# Screening crystals with the bcc structure for a target product of resistivity and mean free path

The aim here is to find which of 12 crystals with the bcc structure has a product of resistivity and mean free path of 13.57 ×10⁻¹⁶ Ω m² within 0.70 ×10⁻¹⁶ Ω m², calculating the product of resistivity and mean free path with PBEsol in ABINIT for one candidate at a time.

The following table gathers the volume per atom of the candidates, taken from earlier calculations.

| candidate | volume per atom (Å³) |
|---|---|
| V | 13.014 |
| Re | 14.685 |
| Hf | 21.338 |
| Al | 16.555 |
| Tl | 28.553 |
| K | 70.989 |
| Li | 20.340 |
| Na | 36.332 |
| Nb | 17.517 |
| Zr | 21.826 |
| Rb | 86.145 |
| Ta | 17.698 |

For crystals with the bcc structure, previous results indicate that the product of resistivity and mean free path is mostly larger when the volume per atom is larger, and the search made use of this.

1. Rb is taken first, and its product of resistivity and mean free path comes to 24.87 ×10⁻¹⁶ Ω m².
2. To bring the value down, the search moves to a smaller volume per atom and takes Na (36.332 Å³), which gives 14.02 ×10⁻¹⁶ Ω m².

This is the crystal the search was looking for, so no further candidates were examined.